# Which biaxial strain in the (0001) plane gives Si4SnC (P3m1) the strain normal to the plane we want?

At which biaxial strain in the (0001) plane does the strain normal to the plane of Si4SnC (P3m1) reach −0.52 %, within 0.10 %? I answer this with PBEsol calculations in GPAW 26.7.0. Runs are available at -1.6, -0.8, +0.8 and +1.6 % and at no other setting.

Starting at +1.6 %, I obtain −0.91 %.
The current result is too low. I use the fact that a crystal that is stretched in a plane usually gets thinner across it to choose the side, and run +0.8 %. The result is −0.49 %.
That is close enough to −0.52 %, and the search ends.
An interpolation between the runs gives about +0.857 % for exactly −0.52 %.